Suppose we need a crystal with an elastic constant C11 of 239.3 GPa, within 10.0 GPa, from a set of 11 crystals of space group R-3c. Calculations with SevenNet-0 in SevenNet are done for one candidate after another. Earlier calculations provide the mean nearest-neighbour distance of each candidate, and we list these values here.

```
candidate  mean nearest-neighbour distance (Å)
NbCuO3                                  1.9987
Ni3B                                    1.9203
MgTiO3                                  1.9782
CuOsO3                                  1.9365
Rb3AgO2                                 2.4628
Rb3CuO2                                 2.3649
Ni2O3                                   1.9695
Tl2O3                                   2.2476
NiAu2Sn3                                2.7302
LiBiO3                                  1.9738
Ca4HfO6                                 2.1871
```

For crystals of space group R-3c, a larger mean nearest-neighbour distance mostly goes with a lower elastic constant C11, as earlier results show. We use this to choose among the candidates.

Starting with LiBiO3, we obtain 178.2 GPa. The result is too low. Following the rule of thumb, we pick Ni3B, which has a smaller mean nearest-neighbour distance of 1.9203 Å, and obtain 235.7 GPa. With 235.7 GPa, Ni3B reaches the target of 239.3 GPa, and we stop after two runs.